Search for a target formation energy among crystals that contain magnesium

Among 15 crystals that contain magnesium, one is sought whose formation energy equals -2.1349 eV/atom within 0.1000 eV/atom. Each candidate is calculated in turn with MACE-MPA-0 in MACE.

The following table summarizes the volume per atom of the candidates, as obtained in earlier calculations.

| candidate | structure | volume per atom (Å³) |
|---|---|---|
| Mg2HfSnO6 | I4/m | 12.324 |
| Mg2CdAs2 | P-4m2 | 22.227 |
| YMg3 | Fm-3m | 24.525 |
| MgSiP2 | P3m1 | 21.374 |
| MgSc2GeO6 | P4/mmm | 10.509 |
| MgTiIn2O6 | P4/mmm | 12.072 |
| MgIn2GeO6 | P-6m2 | 12.317 |
| MgCd2O3 | Cmc2_1 | 15.260 |
| BaMgGa | P4/nmm | 31.663 |
| Mg2Al3GaO8 | C2/m | 9.827 |
| La2MgCu2 | P4/mbm | 24.560 |
| MgSO4 | Pnma | 11.724 |
| Mg2Al2GaInO8 | Pm | 10.987 |
| MgAg | R-3m | 19.025 |
| PrMg2Cd | Heusler | 24.094 |

In earlier results for crystals that contain magnesium, those with a larger volume per atom mostly had a higher formation energy. The search relies on this trend when choosing candidates.

The calculation for MgSc2GeO6, the first candidate, gives -2.3508 eV/atom.

The value falls short of the target. The next choice is MgTiIn2O6, which has a larger volume per atom of 12.072 Å³, and the calculation gives -1.8383 eV/atom.

From the last two results, a linear estimate puts the target at a volume per atom of about 11.167 Å³. The best match among the remaining candidates is Mg2Al2GaInO8, with 10.987 Å³. It gives -2.5785 eV/atom.

The result lies below the target, so the search turns to MgSO4, whose volume per atom of 11.724 Å³ is larger. Its calculated value is -2.1256 eV/atom.

This crystal meets the target of -2.1349 eV/atom within the tolerance, and the search ends after four runs.